Selecting from crystals that contain nitrogen by density

Question: which of 17 crystals that contain nitrogen has a density of 5.0 g/cm³, within 0.3 g/cm³? The density is calculated for one candidate at a time with SevenNet-l3i5 in SevenNet.

Candidates with their known mean atomic mass:

| candidate | mean atomic mass (u) |
|---|---|
| TaNO (P2_1/c) | 70.3 |
| WMoN2 (P4/mmm) | 77.0 |
| ZrFeN2Cl (F222) | 42.1 |
| La2I2NCl (P-4m2) | 96.8 |
| Al3InN4 (P3m1) | 31.5 |
| HfSi5N8 (Pm) | 30.8 |
| ZnSiN2 (Pna2_1) | 30.4 |
| MgSnN2 (R3m) | 42.8 |
| Ca3SiN (Pm-3m) | 32.5 |
| NbCrWN3 (R32) | 61.8 |
| Zn3Al2Si3N8 (Pm) | 27.9 |
| Zr4Cr3N7 (C2/m) | 44.2 |
| ZrAsN2Cl (I-4m2) | 45.9 |
| TaW2N3 (P-3m1) | 98.4 |
| GaAlN2 (Pmn2_1) | 31.2 |
| MgTiN2 (P6_3/mmc) | 25.0 |
| GaAlN2 (Pmc2_1) | 31.2 |

Among crystals that contain nitrogen, those with a higher mean atomic mass have mostly had a higher density in earlier results. The choice follows this trend.

Starting with Ca3SiN, the density comes out as 2.4 g/cm³.

Being below the target, this result points to a crystal with a higher mean atomic mass. Zr4Cr3N7, whose mean atomic mass is 44.2 u, gives 6.7 g/cm³.

A straight line through the last two results puts the target at a mean atomic mass of about 39.6 u. Nearest among those left: ZrFeN2Cl (42.1 u), giving 4.5 g/cm³.

Since the value is below the target, MgSnN2 follows, with its higher mean atomic mass of 42.8 u. It gives 4.9 g/cm³.

That matches the target within tolerance. The search ends with this crystal.